Picking a crystal with a given defect formation energy from antimony vacancies

Which of these 11 antimony vacancies reaches a defect formation energy of 5.1 eV (within 0.2 eV)? We check one candidate after another with MACE-MPA-0+D3(BJ) calculations in MACE.

Earlier calculations give the maximum shift of a host atom for each candidate:

```
candidate    crystal structure                                                defect  max. shift of a host atom (Å)
Sb2TeSe                   P3m1            Sb vacancy (site 1 of 6), cell of 35 atoms                          0.163
SbPO4                   P2_1/m                          Sb vacancy, cell of 23 atoms                          1.136
AlIn3SbP3                  R3m                          Sb vacancy, cell of 31 atoms                          0.653
Sb4Te5Se                    Pm            Sb vacancy (site 3 of 4), cell of 29 atoms                          0.185
SbOF                      Pnma                          Sb vacancy, cell of 23 atoms                          0.948
InSbTe2Se                  R3m            Sb vacancy (site 1 of 2), cell of 29 atoms                          0.344
BiSb5Te9                  P3m1            Sb vacancy (site 3 of 5), cell of 44 atoms                          0.240
BiSbTe2S                    Cm            Sb vacancy (3-fold site), cell of 29 atoms                          0.768
Al7Sb2As2P3                R3m            Sb vacancy (site 1 of 2), cell of 55 atoms                          0.622
Al2GaInSb4                Pmm2  Sb vacancy (next to 2 Al and 2 In), cell of 31 atoms                          0.828
BiSb3Te5Se                  Cm            Sb vacancy (site 3 of 3), cell of 29 atoms                          0.195
```

Earlier results for antimony vacancies show that those with a larger maximum shift of a host atom mostly have a higher defect formation energy. We use that to pick the next candidate.

1. The first candidate, the Sb vacancy in InSbTe2Se, gives 1.4 eV.
2. The result is below the target, so we move to a larger maximum shift of a host atom and try the Sb vacancy in SbOF, at 0.948 Å. It gives 5.1 eV.

So this crystal matches within the tolerance, and the search stops here.